We ask at which biaxial strain in the (110) plane the maximum zone-centre phonon frequency without LO shift of WMoO6 (P4/nmm) reaches 1036.5 cm⁻¹, within 1.0 cm⁻¹, and answer with PBEsol calculations in the unnamed plane-wave code. Runs are available at -0.5, 0, +0.5 and +1 % and at no other setting.

We start at 0 % and obtain 1044.2 cm⁻¹. Too high so far. Lacking a direction from a single run, we calculate at +1 % and obtain 1028.2 cm⁻¹. The linear estimate from the last two runs points to about +0.48 %, so we run at +0.5 %, the closest available setting. It yields 1036.1 cm⁻¹. With this the search reaches 1036.5 cm⁻¹ within the tolerance and stops.